### Matching a chosen electron affinity within a set of films with (11-20) faces

We calculate the electron affinity of 13 films with (11-20) faces with r2SCAN in the unnamed code, one candidate at a time, until one comes within 0.080 eV of 3.537 eV.

Here is the band gap for each candidate, as found in earlier calculations.

| candidate | crystal structure | film | band gap (eV) |
|---|---|---|---|
| AlGaIn3Sb5(11-20) | R3m | 4.5 Å | 1.393 |
| CdSe(11-20) | NiAs type | 10.2 Å | 1.109 |
| Zn6Cd2TeS7(11-20) | – | 8 Å, Te at the surface | 2.737 |
| Si3Ge4C(11-20) | R3m | 3.7 Å | 0.797 |
| GaAlN2(11-20) | R3m | 6.3 Å | 2.437 |
| MgO(11-20) | wurtzite | 13.2 Å | 3.834 |
| BaNiF6(11-20) | – | 11 Å, F at the surface | 1.855 |
| Ge3Sn(11-20) | P3m1 | 4.2 Å, H-capped | 2.827 |
| Zn4SeS3(11-20) | P3m1 | 5.7 Å | 3.144 |
| MgCdTe2(11-20) | P3m1 | 9.1 Å | 2.546 |
| InP(11-20) | wurtzite | 10.4 Å | 1.665 |
| ZnCdO2(11-20) | P3m1 | 10.1 Å | 0.988 |
| Si2GeSn(11-20) | R3m | 8.3 Å, H-capped | 1.432 |

For films with (11-20) faces, earlier calculations suggest that as band gap rises, electron affinity tends to fall. The choice of the next candidate follows this trend. We start with Zn4SeS3(11-20), which gives 3.229 eV. We need to go up, so we try Ge3Sn(11-20), whose band gap of 2.827 eV is smaller. The calculation gives 2.679 eV. This did not go as the rule of thumb suggested: Ge3Sn(11-20) took us further from the target, so there is more to it than the band gap. Since we fell short, the next choice is GaAlN2(11-20), with a smaller band gap of 2.437 eV. Its result is 3.465 eV. This crystal meets the target within the tolerance. The search took three runs in total.